## Selecting from crystals of three elements by minimum direct gap

Target: a minimum direct gap of 0.811 eV ± 0.200 eV, sought among 11 crystals of three elements. Each candidate is a separate HSE06 calculation in VASP. Geometry relaxation was done separately with r2SCAN, and the resulting structures were used as they stood.

For reference, the mean atomic mass of every candidate is given below.

| candidate | structure | mean atomic mass (u) |
|---|---|---|
| KMgSb | P4/nmm | 61.7 |
| Ga2AsP | P-4m2 | 61.3 |
| Ca2AuSb | Heusler | 99.7 |
| Pb3Te2Se | I4/mmm | 159.3 |
| Al2AsP | Cm | 40.0 |
| Ge2SnO6 | C222 | 40.0 |
| BaTiO3 | I4/m | 46.6 |
| HfSnO3 | R3m | 69.0 |
| HfSnO4 | P4/nbm | 60.2 |
| Al4GeO8 | C2/m | 23.7 |
| TaCu3Se4 | P-43m | 85.9 |

The choice was guided by earlier results for crystals of three elements: where the mean atomic mass is higher, the minimum direct gap is mostly smaller.

1. A first calculation for KMgSb returns 1.882 eV.
2. Too high. Moving to a higher mean atomic mass, the search takes HfSnO3, at 69.0 u, which returns 3.694 eV.
3. HfSnO3 did not follow the expected tendency and moved away from the target, so mean atomic mass is only a partial guide. Further candidates follow. As the result exceeds the target, the next candidate has a higher mean atomic mass. Pb3Te2Se (159.3 u) yields 0.870 eV.

This crystal is therefore the one sought, and the search ends here.